The strain along [010] under uniaxial stress is sought at which the transverse strain of ZrTiSi4 (Amm2) comes to −0.23 %, within 0.03 %. The transverse strain is calculated with PBEsol in CP2K 2026.2. Restriction: the setting is limited to -1, -0.5, +0.5 and +1 %.

At −0.5 %, the first run gives 0.14 %. The value so far is too high. Since a crystal that is stretched in one direction usually shrinks across it, the next setting is +1 %, on the side this indicates. It gives −0.28 %.

Bracket: −0.5 % to +1 %. Run inside it, at +0.5 %: −0.14 %. Between +0.5 % and +1 % there is no further setting, and the target of −0.23 % lies between their results. Neither result is within the tolerance. The best available is +1 %, which gives −0.28 %. Interpolating linearly gives an estimate of about +0.82 % for the target.